We have 15 crystals that contain hafnium. We want one whose minimum direct gap is 2.37 eV, give or take 0.20 eV. Candidates are calculated one by one with HSE06 in the unnamed plane-wave code. The table shows the formation energy for every candidate, taken from earlier calculations.

```json
[
  {"candidate": "Hf4PdPt3Ge4 (P-43m)", "formation energy (eV/atom)": -1.082},
  {"candidate": "Mg2HfGeSe6 (R3)", "formation energy (eV/atom)": -0.963},
  {"candidate": "Hf2SiGeO8 (I-4m2)", "formation energy (eV/atom)": -2.984},
  {"candidate": "ZrHfO4 (Pc)", "formation energy (eV/atom)": -3.618},
  {"candidate": "HfO2 (Pnma)", "formation energy (eV/atom)": -3.505},
  {"candidate": "HfTiZn2O6 (R3)", "formation energy (eV/atom)": -2.606},
  {"candidate": "HfO2 (Pca2_1)", "formation energy (eV/atom)": -3.614},
  {"candidate": "HfZn2SiO6 (R3)", "formation energy (eV/atom)": -2.438},
  {"candidate": "Ba2HfSe4 (I4/mmm)", "formation energy (eV/atom)": -1.959},
  {"candidate": "HfCdN2 (I4_1/amd)", "formation energy (eV/atom)": -0.768},
  {"candidate": "HfSnO4 (I4_1md)", "formation energy (eV/atom)": -2.615},
  {"candidate": "HfO2 (P2_1/c)", "formation energy (eV/atom)": -3.638},
  {"candidate": "CaHf2PbO6 (Imm2)", "formation energy (eV/atom)": -2.993},
  {"candidate": "Ba2ZrHfO6 (P4/mmm)", "formation energy (eV/atom)": -3.439},
  {"candidate": "HfZnCu2S4 (I-42m)", "formation energy (eV/atom)": -0.953}
]
```

Earlier work on crystals that contain hafnium helps here. In those crystals, the minimum direct gap mostly falls as the formation energy rises. So we pick candidates accordingly.

1. We begin with HfZn2SiO6. It gives 5.35 eV.
2. The result is above the target. We move to HfZnCu2S4, with a higher formation energy of −0.953 eV/atom. Its result is 2.39 eV.

HfZnCu2S4 meets the target with 2.39 eV. The search took two runs.